# Finding a crystal with the wanted volume per atom among crystals that contain selenium

Among 10 crystals that contain selenium, we want one whose volume per atom comes to 16.240 Å³, within 0.400 Å³. Calculations run one candidate at a time with rev-vdW-DF2 in VASP 6.6.1. We already have the mean atomic mass for all candidates, as listed below.

| candidate | structure | mean atomic mass (u) |
|---|---|---|
| VSnTe3Se | P3m1 | 105.2 |
| TaWSe2S2 | Pm | 97.8 |
| Sc2SeO2 | I4/mmm | 40.2 |
| W2Te3Se | Pmm2 | 138.2 |
| Bi2SeO5 | Aem2 | 72.1 |
| W3SnTe2Se6 | P-6m2 | 116.6 |
| Mg2Ge2Te3Se3 | Cm | 81.4 |
| Ga2Te2Se | R3m | 94.7 |
| In4Se3S | P1 | 91.0 |
| ReMo3Se3S5 | Pm | 72.6 |

Past results for crystals that contain selenium point the way: a higher mean atomic mass has mostly come with a larger volume per atom, and the choice follows from that. The search begins with ReMo3Se3S5. Its volume per atom is 18.752 Å³. The value lies above the target, and Bi2SeO5, whose mean atomic mass of 72.1 u is lower, is tried next. The result is 16.076 Å³. This crystal meets the requirement, which finishes the search after two runs.